Finding the biaxial strain in the (110) plane at which TiCdCu2S4 (I-42m) reaches the wanted maximum zone-centre phonon frequency without LO shift

For TiCdCu2S4 (I-42m), I look for the biaxial strain in the (110) plane at which the maximum zone-centre phonon frequency without LO shift comes to 423.08 cm⁻¹, within 0.50 cm⁻¹, using PBEsol in the unnamed code. The available runs cover -2.25, -1.5, -0.75 and 0 %, with nothing in between.

My first run is at 0 %. It gives 412.93 cm⁻¹.
A value below the target came from the very first run, which used an extreme setting. Only the settings on the opposite side are left, and -0.75 % is tried next, giving 416.18 cm⁻¹.
Drawing a straight line through the last two results, I expect the target near -2.34 %. I run the nearest available setting, -2.25 %, and get 423.40 cm⁻¹.
This lies within the tolerance, so I stop the search.